The task is to find the biaxial strain in the (110) plane at which BaSrHfTiO6 (I-4) has a volume per atom of 13.586 Å³. A deviation of 0.040 Å³ is allowed. Each run is a calculation with PET-MAD-S 1.6, done in UPET. The allowed settings are -2, -1, 0, +1 and +2 %. We cannot run a calculation at any other setting.

The first setting is -2 %. The value there is 12.870 Å³. We have a value that is too low. It is known that stretching a crystal usually gives it more volume. This points to -1 % as the next setting. That run gives 13.055 Å³. The last two runs define a straight line. On it, the target lies at roughly +1.9 %. The closest setting we can use is +2 %, which gives 13.612 Å³. That is within the tolerance, and no further run is needed.

Here are the runs from this exercise, listed in the order they were made.

```
strain (%)  volume per atom (Å³)
-2                        12.870
-1                        13.055
2                         13.612
```